**The Drude plasma energy of crystals that contain platinum and the search for a given value**

Using PBEsol in the unnamed code, I calculated the Drude plasma energy for one candidate at a time, to find which of 11 crystals that contain platinum reaches 5.439 eV within 0.080 eV.

Earlier calculations provide the Fermi velocity for all of the candidates, which I list here.

```
candidate,structure,mean Fermi velocity (×10⁵ m/s)
LiPt,WC type,8.698
TiPt,Pmma,3.421
Pd3Pt,P-6m2,2.540
CuPt,P4/mmm,3.724
AlPt,I4_1/amd,9.931
PtIrW2,Pmm2,5.529
CuPt,R-3m,7.397
AgPt,R-3m,8.504
InAuPtSn,P3m1,8.848
Pt2Ge,I4/mmm,10.369
AlAgPtRu,F-43m,3.341
```

In earlier results for crystals that contain platinum, the Fermi velocities and Drude plasma energies mostly rise together, a higher Fermi velocity going with a higher Drude plasma energy. I used this when choosing among the candidates.

I began with TiPt, whose Drude plasma energy came out as 5.017 eV. The result being too low, the next candidate was PtIrW2, which has a higher Fermi velocity (5.529 ×10⁵ m/s). It gave 5.408 eV. The search can stop here, as this crystal matches the target value, 5.439 eV.